The question here is which of 13 films with (100) faces has a minimum direct gap of 0.53 eV, within 0.10 eV. We calculate the minimum direct gap one candidate at a time with r2SCAN in the unnamed code.

Earlier calculations give us the mean nearest-neighbour distance of every candidate, as listed here:

| candidate | crystal structure | film | mean nearest-neighbour distance (Å) |
|---|---|---|---|
| CdSO4(100) | Pmn2_1 | 9.8 Å | 1.60 |
| MgBi2O6(100) | P4_2/mnm | 9.7 Å | 2.05 |
| AlGa4P5(100) | Imm2 | 3.9 Å | 2.28 |
| Sc2O3(100) | C2/m | 11.3 Å | 2.04 |
| CuBiTeO(100) | P4/nmm | 10.0 Å | 2.36 |
| ZnP2(100) | Pna2_1 | 9.2 Å | 2.23 |
| Mg2ZnCdSe4(100) | I-42m | 14.8 Å | 2.46 |
| Sr2MgSb2(100) | Cmc2_1 | 7.1 Å | 2.99 |
| AlGa2In3P6(100) | C2 | 18.0 Å | 2.41 |
| TeO2(100) | P4_12_12 | 7.3 Å | 1.87 |
| Sc3GaN4(100) | I4/mmm | 6.7 Å | 2.16 |
| BaLi2GeS4(100) | I-42m | 10.0 Å | 2.39 |
| HfO2(100) | P4_2/nmc | 3.6 Å | 1.98 |

Among films with (100) faces, earlier results show that a larger mean nearest-neighbour distance mostly comes with a smaller minimum direct gap. This guides which candidate we try next.

We begin with AlGa2In3P6(100). The calculation gives 1.55 eV. The result exceeds the target. The next choice, Mg2ZnCdSe4(100), has a larger mean nearest-neighbour distance of 2.46 Å and gives 0.90 eV. Too high. Sr2MgSb2(100), whose mean nearest-neighbour distance is 2.99 Å, is larger in mean nearest-neighbour distance and gives 0.57 eV. So this crystal is the one we wanted, and we are done.